One candidate at a time, the work function of 11 films with (001) faces that contain sulfur is calculated with PBEsol in VASP until one comes to 2.39 eV, within 0.09 eV. Previously calculated mean nearest-neighbour distance for each candidate:

| candidate | crystal structure | film | mean nearest-neighbour distance (Å) |
|---|---|---|---|
| NiS(001) | rock salt | 14.0 Å | 2.20 |
| GaMo4S8(001) | F-43m | 14.5 Å | 2.31 |
| V4GaS8(001) | F-43m | 9.6 Å | 2.26 |
| CoS2(001) | Pa-3 | 10.8 Å | 2.17 |
| Pd4S(001) | P-42_1c | 11.1 Å | 2.30 |
| Ni3TeS2(001) | – | 14 Å, Te at the surface | 2.30 |
| YScS2(001) | – | 11 Å, Sc at the surface | 2.61 |
| PdSeS(001) | P2_1/c | 5.7 Å | 2.26 |
| Mn3Ni2S5(001) | – | 12 Å, Ni at the surface | 2.27 |
| EuS(001) | rock salt | 5.7 Å | 2.82 |
| NiSbS(001) | P2_13 | 8.8 Å | 2.33 |

Earlier results for films with (001) faces that contain sulfur show that those with a larger mean nearest-neighbour distance mostly have a smaller work function. This guides the choice.

First calculated: YScS2(001), at 2.97 eV. The result exceeds the target. Next is a crystal with a larger mean nearest-neighbour distance, EuS(001) (2.82 Å), which gives 2.40 eV. The target value 2.39 eV is met by this crystal, and the search stops.